To find a crystal among 11 crystals of space group Pmc2_1 with a mean nearest-neighbour distance of 2.36 Å, within 0.01 Å, the candidates were calculated one by one with r2SCAN+rVV10, using the unnamed plane-wave code. The mean atomic mass of each candidate was already known and is listed in the following table.

```
candidate  mean atomic mass (u)
MgZnO2                    30.42
Pb2SO                    115.61
GeSnSe2                   87.32
NiPtSi2                   77.49
In2PN                     68.66
PdPtSi2                   89.42
CoPtSi2                   77.55
ZnSnSeS                   73.78
SrPbO2                    81.70
NiPdGe2                   77.59
Pt2MoSi3                  95.06
```

Earlier results for crystals of space group Pmc2_1 showed that those with a higher mean atomic mass mostly had a larger mean nearest-neighbour distance, and this guided the choice of candidates.

1. For the first candidate, SrPbO2, the calculation gave a mean nearest-neighbour distance of 2.38 Å.
2. This was too high, so a crystal with a lower mean atomic mass was tried next: NiPdGe2, with a mean atomic mass of 77.59 u. It gave 2.39 Å.
3. The result for NiPdGe2 moved away from the target, against the rule of thumb, which showed that the mean atomic mass was not all that mattered. The search was continued. To bring the value down, the search moved to a lower mean atomic mass: ZnSnSeS, with 73.78 u, gave 2.36 Å.

The search therefore ended with this crystal, which came within the tolerance of the target.